Finding the pressure at which Cs3LuBr3Cl3 (R3m) reaches the wanted lattice parameter c

The task was to find, by calculation with PET-OMAD-S in UPET, the pressure at which Cs3LuBr3Cl3 (R3m) has a lattice parameter c of 20.8872 Å within 0.2000 Å. I should say that runs are possible at 0, 0.5, 1 and 1.5 GPa and at nothing in between.

The first run, at 0 GPa, gave 21.8442 Å.

Up to now the value is too high. It is known that pressure usually shortens the lattice parameters. Following that, the search moves on to 1 GPa, where the result is 18.6870 Å.

A straight line through the last two runs reaches the target at about 0.30 GPa. The nearest setting available is 0.5 GPa, which gave 20.8238 Å.

This result is close enough to 20.8872 Å, so no further runs are needed. The search took three runs in total.